In this example we search among 9 crystals of three elements. The goal is a maximum zone-centre phonon frequency without LO shift of 850.32 cm⁻¹, within 10.00 cm⁻¹. We run rigid-ion Morse calculations in LAMMPS 22 Jul 2025, one candidate after another.

Earlier calculations give the mean nearest-neighbour distance of each candidate. The table below lists these values.

| candidate | structure | mean nearest-neighbour distance (Å) |
|---|---|---|
| ZrSnO4 | Cmmm | 2.06 |
| MgGeO3 | R32 | 1.91 |
| MgCo7O8 | P3m1 | 1.98 |
| MgZn4O5 | Cm | 1.96 |
| SrCa2O3 | Immm | 2.36 |
| ZnGe3O7 | C2 | 1.75 |
| Sr2SnO4 | I4/mmm | 2.16 |
| Zr3GeO8 | P-43m | 1.97 |
| CaZnO2 | I4_1/amd | 2.08 |

Here is a useful pattern from earlier results. Among crystals of three elements, the maximum zone-centre phonon frequency without LO shift is mostly lower when the mean nearest-neighbour distance is larger. This guides the search.

We start with SrCa2O3. The calculation gives 604.08 cm⁻¹. This result is too low. So we pick a crystal with a smaller mean nearest-neighbour distance. We choose CaZnO2, whose mean nearest-neighbour distance is 2.08 Å. It gives 608.55 cm⁻¹. This falls short of the target. Next we look for a smaller mean nearest-neighbour distance. We take ZnGe3O7, whose mean nearest-neighbour distance is 1.75 Å. It yields 962.24 cm⁻¹. By a straight line through the last two points, the target lies near 1.85 Å in mean nearest-neighbour distance. MgGeO3 (1.91 Å) is nearest and gives 847.12 cm⁻¹. This is the crystal we were looking for. The search stops here.